At which biaxial strain in the (001) plane does the mean nearest-neighbour distance of WMoN2 (Cc) come to 2.142 Å, within 0.001 Å? This is answered with calculations in VASP, using r2SCAN. Runs can be carried out at -3, -2, -1 and 0 % and at no other settings.

We begin with a run at 0 %. This gives 2.156 Å. At this point the value is too high. The relevant fact is that stretching a crystal usually moves its atoms apart. This points to −2 % as the next setting. The run gives 2.147 Å.

By a linear estimate, the target lies at about −3.1 %. We take the nearest available setting, −3 %. The result is 2.143 Å. The result falls inside the tolerance. The search is complete.